A crystal with a set band gap among crystals that contain magnesium

Among 8 crystals that contain magnesium, one with a band gap of 1.8 eV, within 0.1 eV, is sought. Each candidate gets a separate HSE06 calculation in the unnamed plane-wave code.

The formation energy of every candidate is known from earlier calculations:

| candidate | formation energy (eV/atom) |
|---|---|
| MgWSe4 (P2/c) | -0.453 |
| Mg2TeS (Cm) | -1.257 |
| Mg3ZnC4N8 (R-3m) | -0.487 |
| Mg2Cd2Te3S (Cm) | -0.897 |
| Mg2TiGeSe6 (R3) | -0.893 |
| Mg2Sc6C (Fm-3m) | -0.266 |
| MgCdPb2P4 (I-4) | -0.068 |
| MgSb2O6 (C2/m) | -1.584 |

Earlier results for crystals that contain magnesium show that a higher formation energy mostly goes with a smaller band gap. This guides the choice. Candidate one is MgWSe4, at 0.0 eV. The value falls short of the target, which points to a lower formation energy. Mg2Cd2Te3S, with -0.897 eV/atom, gives 2.0 eV. By a linear estimate from the last two results, the target lies near a formation energy of -0.853 eV/atom. The closest candidate left is Mg2TiGeSe6 (-0.893 eV/atom), which yields 0.4 eV. After three runs, the search stops without a result. The results and the search rule place the wanted formation energy between -0.897 eV/atom and -0.893 eV/atom. None of the untried candidates lies in this interval. The nearest value came from Mg2Cd2Te3S: 2.0 eV.